Sought: the strain along [111] under uniaxial stress that gives MnS2 (Pa-3) a volume per atom of 13.270 Å³ ± 0.006 Å³. Method: PBEsol. Program: VASP 6.6.1. Calculations are available only at -2.25, -1.5, -0.75 and 0 %.

An initial calculation at 0 % gives 13.394 Å³.

The result is too high. The next setting, −1.5 %, was taken on the side indicated by the fact that stretching a crystal usually gives it more volume. It gave 13.311 Å³.

The straight line through the previous two results meets the target at roughly −2.24 %, so the next run is at −2.25 %, the closest setting available. It gives 13.271 Å³.

This meets the target within the tolerance. No further runs were made.